Target density of AuPtSn8 (C222) and the corresponding biaxial strain in the (010) plane

The aim is to establish, by PBE calculations in CP2K 2026.2, the biaxial strain in the (010) plane at which the density of AuPtSn8 (C222) equals 8.43 g/cm³ to within 0.02 g/cm³. Runs are limited to -2.4, -1.2, 0, +1.2 and +2.4 %, and no intermediate settings are available.

The initial run was made at 0 % and gave 8.55 g/cm³. The result stands too high, and stretching a crystal usually lowers its density. On that basis +2.4 % is chosen next and gives 8.29 g/cm³.

On a linear estimate the target lies at roughly +1.1 %, so the next run was at +1.2 %. It gives 8.43 g/cm³. That lies within tolerance, and no further runs are needed.